Using LDA in VASP, we looked for the biaxial strain in the (0001) plane at which the in-plane stress of CuSe (P6_3/mmc) equals 4.744 GPa to within 0.600 GPa. Because runs can only be done at -2.4, -1.2, +1.2 and +2.4 %, the question has to be settled at one of these settings.

The search begins at +1.2 %, where the value is 2.623 GPa. Our current value is too low. Physics points the way here: more stretching needs more tensile stress. Following that, we moved to +2.4 % and obtained 4.910 GPa. This meets the tolerance, and the search is finished.